To find which of 10 crystals that contain nitrogen reaches a band gap of 2.27 eV to within 0.10 eV, candidates were calculated in turn using PBE0@PBE as implemented in GPAW 26.7.0. The crystal structures used in these calculations had previously been relaxed with PBEsol. The following table lists the candidates with their previously known mean atomic masses.

```
candidate,structure,mean atomic mass (u)
Al5BN6,R3,19.1
Al3Ga2InN6,Cm,34.9
GaAlN2,Pna2_1,31.2
AlGa3In2N6,P3m1,45.8
AlGaInN3,P3m1,42.3
Al2GaIn3N6,Cm,46.0
Al2InBN4,P-42m,29.5
ZnSiN2,R3m,30.4
Y3AlGa2N6,Cm,43.1
Ge3Sn3N8,R-3m,49.0
```

Among crystals that contain nitrogen, a higher mean atomic mass has in earlier results mostly gone with a smaller band gap, which served as a guide in choosing the next candidate.

For Al2InBN4, the first crystal calculated, the band gap is 3.94 eV. This is too high, so a crystal with a higher mean atomic mass is taken next: AlGaInN3, with a mean atomic mass of 42.3 u. It gives 3.34 eV. The result lies above the target, and the search moves to a higher mean atomic mass. For Ge3Sn3N8 (49.0 u) the calculation yields 2.30 eV. Its result meets the target of 2.27 eV within the tolerance, which identifies it as the crystal sought.